# The pressure that gives Hf3TiO8 (I-42m) a chosen lattice parameter a

Calculations with PET-OMAD-S+D3(BJ), run in UPET, were used to find the pressure that brings the lattice parameter a of Hf3TiO8 (I-42m) to 4.8908 Å, allowing a deviation of 0.0050 Å. Calculations for this entry are available only at 0, 4, 8, 12 and 16 GPa.

The search begins at 0 GPa, where the result is 4.9620 Å. So far the result is too high. It is known that pressure usually shortens the lattice parameters, so 4 GPa is the natural next step, and it gives 4.9373 Å. A linear estimate from the last two results puts the target near 11.5 GPa, so the next run is at 12 GPa, the closest setting available, and gives 4.8915 Å. The value is close enough to the target of 4.8908 Å, which ends the search after three runs.